Which of these 12 point defects in crystals that contain aluminium has a maximum gap near the Fermi level of 0.57 eV, within 0.10 eV? I calculated the maximum gap near the Fermi level one candidate at a time with LDA in VASP. For each candidate, the distance to the site's neighbours from earlier calculations is as follows.

```json
[
  {"candidate": "AlAs", "crystal structure": "zinc blende", "defect": "25% Sn", "mean distance to neighbours (Å)": 2.6529},
  {"candidate": "AlGa4As3P2", "crystal structure": "R3m", "defect": "Ge-doped, cell of 30 atoms", "mean distance to neighbours (Å)": 2.3824},
  {"candidate": "Al2CdTe4", "crystal structure": "I-4", "defect": "Ag-doped, cell of 35 atoms", "mean distance to neighbours (Å)": 2.7100},
  {"candidate": "Al5GaN6", "crystal structure": "Cm", "defect": "20% Sn", "mean distance to neighbours (Å)": 2.1376},
  {"candidate": "AlIn3N4", "crystal structure": "P3m1", "defect": "C-doped, cell of 32 atoms", "mean distance to neighbours (Å)": 2.1261},
  {"candidate": "LuAlO3", "crystal structure": "R32", "defect": "4.17% P", "mean distance to neighbours (Å)": 2.3548},
  {"candidate": "AlCuO2", "crystal structure": "P6_3/mmc", "defect": "25% Pb", "mean distance to neighbours (Å)": 2.2972},
  {"candidate": "Mg2AlGa3O8", "crystal structure": "Imm2", "defect": "Si-doped, cell of 28 atoms", "mean distance to neighbours (Å)": 1.8241},
  {"candidate": "CsAlO2", "crystal structure": "Fd-3m", "defect": "F-doped, cell of 32 atoms", "mean distance to neighbours (Å)": 1.8572},
  {"candidate": "GaAlN2", "crystal structure": "P3m1", "defect": "Zn-doped, cell of 36 atoms", "mean distance to neighbours (Å)": 1.9811},
  {"candidate": "Al2InN3", "crystal structure": "Cm", "defect": "25% Si", "mean distance to neighbours (Å)": 1.7906},
  {"candidate": "Al3AsP2", "crystal structure": "I-4m2", "defect": "Ge-doped, cell of 30 atoms", "mean distance to neighbours (Å)": 2.3766}
]
```

Past results on point defects in crystals that contain aluminium point one way. A larger distance to the site's neighbours usually comes with a smaller maximum gap near the Fermi level, and that helps decide what to try.

1. Starting with Si-doped Mg2AlGa3O8, the calculated maximum gap near the Fermi level is 3.10 eV.
2. The result is above the target, so the next candidate should have a larger distance to the site's neighbours. Ge-doped AlGa4As3P2 has 2.3824 Å and comes out at 0.58 eV.

So this crystal is the one, and no further candidates need checking.